Search over pressure for a chosen lattice parameter a in Ag (fcc)

The aim is to find the pressure at which the lattice parameter a of Ag (fcc) reaches 3.97 Å, to within 0.01 Å. The lattice parameter a is calculated with PBEsol in VASP 6.6.1. Calculations are available only at the following settings: 0, 3, 6, 9 and 12 GPa.

The first setting tried is 6 GPa, and the value there is 3.99 Å. Because pressure usually shortens the lattice parameters, a value that is too high points the search towards 12 GPa, where the result is 3.95 Å. A linear estimate from the last two runs puts the target at about 9.0 GPa. The closest setting available is 9 GPa, and it gives 3.97 Å. That is close enough to 3.97 Å, and no further runs are made. In total three runs were needed.